Si3SnO8 (Immm): formation energy controlled by share of Si replaced by Hf

Target: a formation energy of −2.97 eV/atom ± 0.04 eV/atom for Si3SnO8 (Immm). Setting varied: share of Si replaced by Hf. Method: PBE, run in GPAW 26.7.0. Runs are possible only at the following settings: 0, 33.3, 66.7 and 100 %.

Starting at 66.7 %, the result is −2.65 eV/atom.

The value is above the target, but one run cannot show the direction. At 100 % the result is −2.98 eV/atom. This matches the target of −2.97 eV/atom within the tolerance, so the search ends after two runs.